Finding the biaxial strain in the (001) plane at which ZrCu (CsCl type) reaches a chosen strain normal to the plane

For ZrCu (CsCl type), the task is to find the biaxial strain in the (001) plane at which the strain normal to the plane comes to 2.54 %, give or take 0.20 %. The runs were done with PBE in CP2K. Since the calculations can only be done at -1.5, -0.75, +0.75 and +1.5 %, the question really comes down to which of these settings gets closest.

I started at +0.75 %, which gives -1.26 %. The current result is too low, and a crystal that is stretched in a plane usually gets thinner across it. Putting those two together, the next setting to try was -0.75 %. It gave 1.32 %. Drawing a straight line through the last two results puts the target at roughly -1.46 %. The closest setting I could use is -1.5 %, and it gives 2.59 %. This result is within the tolerance, which ends the search.